Using VASP with SCAN, we screen 12 crystals that contain molybdenum one by one for a minimum direct gap of 1.8 eV within 0.1 eV. Before these calculations, each structure was relaxed with rev-vdW-DF2. For guidance, the mean atomic mass of each candidate is listed:

```
candidate  structure  mean atomic mass (u)
MoO3            Cmcm                 35.99
CrMoO6          Amm2                 30.49
Mo4Te7Se          Pm                113.00
CrMoO6        P2_1/m                 30.49
WMo3Se4S4         Pm                 76.32
MoS2             R3m                 53.36
W3MoTe8         Imm2                139.02
WMoTe4         P-6m2                131.70
W3MoS8          Imm2                 75.33
WMoTeSe3        P3m1                107.38
WMoO6             Pm                 46.97
W3MoSe8         Pmm2                106.60
```

For crystals that contain molybdenum, earlier results link a higher mean atomic mass mostly to a smaller minimum direct gap. This guides the selection.

The first candidate, W3MoS8, gives 1.6 eV.

Too low. A lower mean atomic mass is needed, so MoS2 (mean atomic mass 53.36 u) is calculated, giving 1.8 eV.

This crystal fulfils the requirement, and the search is complete after two runs.